The question addressed by these PBEsol calculations in VASP 6.6.1 is at which biaxial strain in the (110) plane the volume per atom of ScS (rock salt) equals 17.415 Å³, within a tolerance of 0.030 Å³. Only the settings -1.5, -0.75, 0, +0.75 and +1.5 % were available for the runs.

We start at -1.5 %, where the calculation yields 16.800 Å³. At this point the result is too low. It is known that stretching a crystal usually gives it more volume. This points the search toward -0.75 %, where the value is 16.951 Å³. A linear estimate from the last two results places the target near +1.55 %, so the next run is at +1.5 %, the closest available setting. It yields 17.407 Å³. That value is close enough to the target of 17.415 Å³, and no further runs are needed.